Finding the share of Ga replaced by Al that gives Ga2SbAs (P3m1) a chosen lattice parameter c

For Ga2SbAs (P3m1), we search for the share of Ga replaced by Al that brings the lattice parameter c to 6.891 Å within 0.001 Å. Each run is an r2SCAN calculation in VASP. We can run the calculation at 0, 12.5, 50, 75 and 100 %, and at no other setting.

The first run, at 75 %, gives 6.897 Å.
Too high so far. We need a second point to see the trend, and a run at 100 % gives 6.902 Å.
Drawing a straight line through the last two results, we expect the target at about 45 %. The nearest setting we can use is 50 %, and it gives 6.891 Å.
This is within the tolerance, so the search ends here.